Which of 10 crystals of three elements has a transverse speed of sound of 3.917 km/s, within 0.100 km/s? To find out, I calculated the transverse speed of sound of the candidates one at a time with PBE in the unnamed plane-wave code. From earlier calculations, the volume per atom of every candidate is already known. The values are as follows.

| candidate | volume per atom (Å³) |
|---|---|
| Sc2Si2O7 (C2/m) | 11.783 |
| Nb6BiSb (Pm-3) | 18.971 |
| Sc4Se3O3 (R32) | 17.424 |
| TlBiTe2 (R-3m) | 36.305 |
| Zr3HfO8 (Immm) | 13.014 |
| YCoO3 (Pnma) | 10.475 |
| K2NiO2 (I4/mmm) | 20.666 |
| Ti3GeO8 (P2/m) | 10.441 |
| Hg3TeS2 (I-4m2) | 29.988 |
| TiTaSi2 (Pmmm) | 15.274 |

For crystals of three elements, earlier results indicate that the transverse speed of sound is mostly lower where the volume per atom is larger. The choice of candidates followed this. The search began with Nb6BiSb, which gave 2.752 km/s. Since this falls short of the target, I turned to a crystal with a smaller volume per atom, namely YCoO3 (10.475 Å³), and obtained 3.872 km/s. The search can stop here, as this crystal matches the target value, 3.917 km/s.